Finding the biaxial strain in the (110) plane at which BaSrTi2O6 (P4/mmm) reaches a target density

The density of BaSrTi2O6 (P4/mmm) depends on the biaxial strain in the (110) plane. Using PBEsol in VASP 6.6.1, we search for the setting that brings it to 5.422 g/cm³, within 0.020 g/cm³. Calculations can be carried out only at the following settings: 0, +1.2, +2.4 and +3.6 %.

A first calculation is made at 0 %. The result is 5.653 g/cm³.

Because the current value is too high and stretching a crystal usually lowers its density, the setting is moved accordingly. The run at +1.2 % gives 5.564 g/cm³.

A straight line through the last two runs reaches the target at about +3.1 %. The nearest available setting is +3.6 %, which gives 5.385 g/cm³.

The target is bracketed by the runs at +1.2 % and +3.6 %. A run at +2.4 %, which lies between them, gives 5.474 g/cm³.

The settings +2.4 % and +3.6 % are neighbours, and the target of 5.422 g/cm³ lies between their results, but neither result is within the tolerance. The closer of the two is +3.6 %, with 5.385 g/cm³. A straight line between the two results reaches the target at about +3.1 %.